**Determination of the strain along [11-20] under uniaxial stress at which CoNiO4 (R-3m) attains a given volume per atom**

The volume per atom of CoNiO4 (R-3m) is to be brought to 10.02 Å³, with a tolerance of 0.01 Å³, by varying the strain along [11-20] under uniaxial stress. All values are obtained from PBE+D3(BJ) calculations in VASP 6.6.1. The settings at which a calculation may be performed are restricted to -4.5, -3, -1.5 and 0 %.

The first run, at 0 %, gives 10.15 Å³.

It is known that stretching a crystal usually gives it more volume. With the current value too high, the setting is therefore moved to -1.5 %, and 10.08 Å³ is obtained.

If the last two points are joined by a straight line, the target is met at roughly -2.8 %. At -3 %, the nearest setting that can be used, the result is 10.01 Å³.

Since this lies within the tolerance, no further run is needed.